## Progress report: pressure and the change in volume per atom of Zr3PbO4F6 (Fm-3m)

My target is a change in volume per atom of -7.65 % for Zr3PbO4F6 (Fm-3m), with a tolerance of 0.30 %. I vary the pressure and calculate each setting with PBEsol in the unnamed plane-wave code. I can only run calculations at the following settings: 4, 8, 12 and 16 GPa.

I started at 4 GPa, which gives -2.18 %.

Since the first value, taken at one end of the available settings, was too high, the remaining candidates all lie on a single side. Next comes 8 GPa, and it gives -4.14 %.

Fitting a line to the last two runs puts the target at about 15.2 GPa, so I went to 16 GPa as the nearest setting. It gives -7.51 %.

This meets the target within the tolerance, so I concluded the search after three runs.